Which of 15 crystals of three elements has a formation energy of -1.23 eV/atom, within 0.08 eV/atom? The formation energy is calculated for one candidate at a time with PBE in CP2K. The mean atomic mass of each candidate is already known and is listed below.

```
candidate  structure  mean atomic mass (u)
Bi2SeC            Cm                   127
SnPb4Se5      I4/mmm                   134
CrAsO4           I-4                    32
In4Sb3As       P-43m                   112
Pt2SiGe       Pmn2_1                   123
CsTiCl3     P6_3/mmc                    57
CoNi3Si8       Pm-3m                    38
GeSnO4         P-4m2                    43
OsWP4             Cm                    83
AlGa4P5         Imm2                    46
SiGeSn            Cm                    73
TiVSi2          Cmmm                    39
AlGa4Sb5       I-4m2                    91
TaNb3P4         C2/m                    73
SiGeO4        Pmn2_1                    27
```

In earlier results for crystals of three elements, those with a higher mean atomic mass have mostly shown a higher formation energy. The search makes use of this.

1. For Pt2SiGe, the first candidate, the formation energy comes out at -0.54 eV/atom.
2. The value lies above the target, so OsWP4, whose mean atomic mass of 83 u is lower, is calculated next, giving -0.25 eV/atom.
3. The value for OsWP4 departs from the target rather than approaching it, so the mean atomic mass is only a partial guide. With the result above the target, SiGeO4 follows, having a mean atomic mass of 27 u, which is lower. Its result is -1.99 eV/atom.
4. The straight line through the two most recent results meets the target at a mean atomic mass of about 51 u. Nearest of the rest is AlGa4P5, at 46 u, with a result of -0.50 eV/atom.
5. A linear estimate from the last two results places the target near a mean atomic mass of 37 u. The closest remaining candidate is CoNi3Si8, at 38 u, which yields -0.37 eV/atom.
6. With CoNi3Si8, the search moves away from the target despite the rule of thumb, indicating that more than the mean atomic mass matters. With the result above the target, CrAsO4 follows, having a mean atomic mass of 32 u, which is lower. Its result is -1.26 eV/atom.

That result is within the tolerance, and this crystal is therefore the one sought.